This section seeks the biaxial strain in the (0001) plane at which Sr2SiCO6 (R32) attains a minimum optical phonon frequency of 85.4 cm⁻¹, to within 0.5 cm⁻¹, using PBE as implemented in Quantum ESPRESSO. Calculations are available only at 0, +1, +2 and +3 %, so the answer can be given only in terms of these settings.

Starting at 0 %, the first run returns 81.7 cm⁻¹.

The opening run used a setting at the limit of the range, and its value turned out to be too low. This left only one side of the range open, so the search moved on to +2 %, where the value was 88.7 cm⁻¹.

The last two runs, joined by a straight line, suggest that the target lies at about +1.1 %. The next run therefore uses +1 %, the nearest setting available, and gives 85.6 cm⁻¹.

This lies within the tolerance of the target, and the search therefore ends here.